Which of 10 films with (10-10) faces that contain nickel has a surface energy of 1.607 J/m², within 0.010 J/m²? I worked through them one at a time with MEAM calculations in LAMMPS 22 Jul 2025.

Earlier calculations give the mean nearest-neighbour distance of each candidate, listed in the table below.

\begin{tabular}{lrrr}
\hline
candidate & crystal structure & film & mean nearest-neighbour distance (Å) \\
\hline
Ni2Pd(10-10) & CdI2 type & 9.1 Å & 2.48 \\
NiPt(10-10) & R-3m & 6.2 Å & 2.52 \\
Al3CoNi2(10-10) & P-3m1 & 14.0 Å & 2.41 \\
NiPd(10-10) & R-3m & 4.6 Å & 2.48 \\
NiPd5(10-10) & P-3m1 & 4.8 Å & 2.57 \\
TiAl3Ni2(10-10) & P-3m1 & 9.7 Å & 2.51 \\
FeCo8Ni3(10-10) & P-31m & 3.7 Å & 2.36 \\
Ni(10-10) & hcp & 8.5 Å & 2.45 \\
NiCu(10-10) & R-3m & 5.8 Å & 2.47 \\
Al3Ni2(10-10) & P-3m1 & 10.5 Å & 2.44 \\
\hline
\end{tabular}

Among films with (10-10) faces that contain nickel, a larger mean nearest-neighbour distance has mostly gone with a lower surface energy in earlier results. I relied on that when picking candidates.

The first candidate is TiAl3Ni2(10-10), and its surface energy comes out as 1.245 J/m². The value is too low, so Al3CoNi2(10-10) is tried next for its smaller mean nearest-neighbour distance of 2.41 Å. It gives 1.601 J/m². So this crystal is the answer, after two runs.